Screening crystals that contain potassium for a target band gap

Problem: which of 9 crystals that contain potassium has a band gap of 2.9 eV, to within 0.2 eV? We calculate the band gap with PBEsol+U in VASP 6.6.1, one candidate at a time. The crystal structures had been relaxed with PBE before these calculations. The table lists the mean atomic mass of the candidates, which is known in advance.

| candidate | mean atomic mass (u) |
|---|---|
| K2NiF4 (I4/mmm) | 30.4 |
| KLiF2 (P4/mmm) | 21.0 |
| KGdIr2S6 (P4/mmm) | 77.3 |
| KEuAl2Au2 (Cm) | 106.5 |
| KBaAl2Au2 (Cm) | 104.1 |
| K2MgF4 (I4/mmm) | 25.5 |
| RbKMnF4 (I4mm) | 36.5 |
| K2CoF4 (I4/mmm) | 30.4 |
| K2MnF4 (I4/mmm) | 29.9 |

What we know from crystals that contain potassium is that a higher mean atomic mass tends to come with a smaller band gap. The choice of candidates follows from this.

The first calculation, for KBaAl2Au2, gives 0.0 eV. With the value too low, the next choice is RbKMnF4, which has a lower mean atomic mass of 36.5 u and gives 2.9 eV. The search ends here, since this is the crystal we wanted.